The target is a defect formation energy of 7.30 eV, within 0.20 eV. The candidates are 13 point defects in crystals that contain aluminium. Each run uses PBE in GPAW on one candidate. Earlier calculations give the outward shift of the neighbours for every candidate. They are listed below.

```
candidate   crystal structure                                                                     defect  mean outward shift of neighbours (Å)
AlGaInAs3                P3m1                                        As-on-In antisite, cell of 24 atoms                                  0.00
AlGaH6                   Imma                                 H vacancy (next to 2 Ga), cell of 31 atoms                                  0.01
Al3Cu                  P4/mmm                                        Al-on-Cu antisite, cell of 32 atoms                                  0.04
AlGaS3                   C2/m                                         S-on-Al antisite, cell of 30 atoms                                  0.10
NbAlFe2               Heusler                                               Nb vacancy, cell of 31 atoms                                 -0.04
GaAlAs2                 P-4m2                                               As vacancy, cell of 31 atoms                                 -0.21
AlGa4As5                   Cm                                 As vacancy (site 5 of 5), cell of 29 atoms                                 -0.23
ZnAlInS4                  R3m                                        In-on-Zn antisite, cell of 28 atoms                                  0.10
AlH3                    Fd-3m                                               Al vacancy, cell of 63 atoms                                 -0.36
AlGa3P4                  P3m1                                  P vacancy (site 3 of 4), cell of 31 atoms                                 -0.13
AlGaIn2As4               Pmm2                                        As-on-In antisite, cell of 32 atoms                                 -0.01
Al3InAs4                 Amm2                                               In vacancy, cell of 31 atoms                                 -0.25
AlBPN                    P3m1  B-on-P antisite, −1% biaxial strain in the (0001) plane, cell of 36 atoms                                 -0.11
```

Among point defects in crystals that contain aluminium, a larger outward shift of the neighbours mostly goes with a lower defect formation energy. The search uses this to pick candidates.

A first calculation for the P vacancy in AlGa3P4 yields a defect formation energy of 3.24 eV.

The value is below the target. The next candidate should have a smaller outward shift of the neighbours. The Al vacancy in AlH3 has -0.36 Å, and it gives 7.43 eV.

This is within the tolerance. This crystal is the one sought.